At which thickness of a film with (110) faces does the ionisation energy of BeSe (zinc blende) equal 6.23 eV, within 0.01 eV? r2SCAN calculations in VASP 6.6.1 are used to answer this. Runs are available at 3.7, 9.2, 14.6 and 20.1 Å and at no intermediate or further settings.

The first calculation is done at 9.2 Å and gives 6.28 eV.

The value is above the target, and the direction of change is not yet known, so a second run is done at 20.1 Å, giving 6.21 eV.

With the target between the results at 9.2 Å and 20.1 Å, a run at 14.6 Å is made next and gives 6.23 eV.

This meets the target within the tolerance. The search stops here, with three runs made in total.

The table below lists all runs described above in the order in which they were carried out.

| thickness (Å) | ionisation energy (eV) |
|---|---|
| 9.2 | 6.28 |
| 20.1 | 6.21 |
| 14.6 | 6.23 |